At what thickness of a film with (110) faces does the band gap of CdTe (zinc blende) reach 1.312 eV, within 0.010 eV? To be settled by PBEsol calculations in GPAW. Calculations are limited to the settings 7, 9.3, 11.6 and 13.9 Å.

At 13.9 Å the result is 1.220 eV. A value below the target at the end of the range leaves only one direction open. The run with 11.6 Å comes next and gives 1.306 eV. This is close enough to 1.312 eV, so the search ends here, after two runs.